For ZnTe (P6_3mc), the strain along [0001] under uniaxial stress giving a uniaxial stress of -0.3 GPa within 0.1 GPa is located with PET-MAD-S 1.6 calculations in UPET. The accessible settings are limited to -1, -0.5, +0.5 and +1 %.

Starting at -1 %, the result is -0.7 GPa. +0.5 % is chosen next because the value is too low and more stretching needs more tensile stress. It gives 0.5 GPa. From a straight line through the last two results, the target lies at about -0.50 %. We run at -0.5 %, the nearest setting available, and obtain -0.3 GPa. The result matches the target of -0.3 GPa within tolerance, and no further runs are needed.